The question was which of these 13 sheets that contain iodine reaches an ionisation energy of 6.70 eV, give or take 0.07 eV. I worked through them one by one with PBE+D3(BJ) in GPAW.

For each candidate, the band gap is known from calculations done before:

\begin{tabular}{lrr}
\hline
candidate & form & band gap (eV) \\
\hline
AgI & 3 layers & 1.48 \\
AsI3 & 3 layers & 1.99 \\
AlCuI4 & 3 layers & 0.47 \\
CdGeI4 & 3 layers & 1.88 \\
SI2O6 & 2 layers & 2.00 \\
CdPbI4 & single layer & 2.27 \\
Cd2I3Cl & 3 layers & 2.02 \\
SrIF & single layer & 4.60 \\
Bi2PICl2 & 2 layers & 1.07 \\
NiI2 & single layer & 0.30 \\
CuAgI2 & 2 layers & 1.43 \\
SbI3 & single layer & 2.19 \\
SrPbI2Br2 & 2 layers & 2.80 \\
\hline
\end{tabular}

Earlier results for sheets that contain iodine show that those with a larger band gap mostly have a higher ionisation energy, so I used that to guide my choice. For AsI3, my first calculation, I got 6.04 eV. Too low. Next I took CdPbI4, whose band gap is larger (2.27 eV), and got 6.09 eV. As the last result was too low, the search moved to a larger band gap and took SrPbI2Br2 (2.80 eV), giving 6.60 eV. That was too low. I tried SrIF next, with a band gap of 4.60 eV, which is larger, and found 6.73 eV. So this is the crystal I was looking for, and I stopped after four runs.